The question is what biaxial strain in the (001) plane brings the minimum direct gap of Al2AsP (P-4m2) to 0.91 eV, give or take 0.02 eV. It is settled by PBEsol calculations in Quantum ESPRESSO. The available settings are 0, +1.5, +3 and +4.5 %, and no others.

The first run, at 0 %, gives 1.33 eV. The first run used the setting at one end of the range, and its value was too high. Only settings on one side remain, so +3 % is next. It gives 1.06 eV.

On a linear estimate the target lies at about +4.7 %. The nearest setting that can be used is +4.5 %. It gives 0.92 eV. That is within the tolerance, so the search ends here.